We search 13 crystals that contain niobium for a density of 9.383 g/cm³ within 0.200 g/cm³, calculating each candidate separately with r2SCAN in VASP.

We already know the mean atomic mass of every candidate, as the following table shows.

| candidate | structure | mean atomic mass (u) |
|---|---|---|
| NbMoC2 | P4/mmm | 53 |
| NbW2Si4Ge2 | C2/m | 80 |
| Nb3Pb | Pm-3n | 121 |
| TiTa2NbC4 | Cmmm | 69 |
| LiNb2O4 | spinel | 37 |
| Nb4AsP3 | Pmm2 | 67 |
| TaNbSi2 | P4/mmm | 83 |
| HfNb2Mo3N6 | P3m1 | 61 |
| TaNb3N4O4 | Cm | 48 |
| NbC | rock salt | 52 |
| NbVSe4 | P2_1/c | 77 |
| TaNbAsP | Pm | 95 |
| LiNbSe3 | R-3c | 67 |

Among crystals that contain niobium, a higher mean atomic mass mostly goes with a higher density, according to earlier results. The search uses this to pick candidates. We start with NbVSe4, whose density comes out as 5.964 g/cm³. Too low, so we choose Nb3Pb, whose mean atomic mass is higher at 121 u. Its result is 10.534 g/cm³. To bring the value down, the next candidate is TaNbAsP, with a lower mean atomic mass of 95 u. It gives 9.466 g/cm³. This crystal reaches the target of 9.383 g/cm³ within the tolerance, and the search stops.